**Which of the crystals of space group P6_3mc has the required Young's modulus?**

Among 10 crystals of space group P6_3mc, which one has a Young's modulus equal to 289.2 GPa, to within 10.0 GPa? We answer this by calculating the Young's modulus of candidates in turn, using PET-MAD-S 1.6 in UPET 0.3.1. We begin with the volume per atom of each candidate, known from previous calculations and set out below.

| candidate | volume per atom (Å³) |
|---|---|
| Zr2Mo2SiC3 | 12.9 |
| VSbC2 | 13.9 |
| NaCdP | 25.3 |
| NaZnP | 21.9 |
| BeAgSb | 19.9 |
| NbMoCN | 10.8 |
| NaHgP | 25.4 |
| KNaAu4 | 21.7 |
| MgBeSe2 | 21.6 |
| WSiC2 | 11.4 |

In earlier results for crystals of space group P6_3mc, those with a larger volume per atom have mostly had a lower Young's modulus, so we choose candidates with this in mind.

The search opens with MgBeSe2, which gives 69.5 GPa. To bring the value up, we move to Zr2Mo2SiC3, whose volume per atom of 12.9 Å³ is smaller. Its result is 286.6 GPa. This is the crystal we were looking for, so the search ends here.